**Selecting from crystals of space group P-6m2 by effective electron mass**

The task is to find, among 10 crystals of space group P-6m2, one whose effective electron mass equals 0.584 mₑ within 0.020 mₑ. Calculations with r2SCAN in the unnamed plane-wave code are done one candidate at a time.

For each candidate, the minimum direct gap has already been calculated. We collect these values here.

| candidate | minimum direct gap (eV) |
|---|---|
| Sc3InN4 | 1.71 |
| RbSr2AsBr2 | 0.86 |
| K3Li3Bi2 | 0.59 |
| NaBiS2 | 2.15 |
| Sc2AlInO6 | 3.28 |
| GeSnO4 | 2.86 |
| ScAlIn2O6 | 3.12 |
| Pb6TeSe5 | 1.16 |
| Sc2AlGaO6 | 4.04 |
| AlGaIn2S6 | 0.77 |

Among crystals of space group P-6m2, a larger minimum direct gap mostly goes with a larger effective electron mass. We use this to guide the search.

The search starts with RbSr2AsBr2, which gives 0.280 mₑ. Too low. We move to a larger minimum direct gap and select ScAlIn2O6, with 3.12 eV. There the value is 0.299 mₑ. The result lies below the target. We therefore turn to a crystal with a larger minimum direct gap: Sc2AlGaO6, at 4.04 eV. Its value is 0.583 mₑ. With this result the target is met. The search ends here.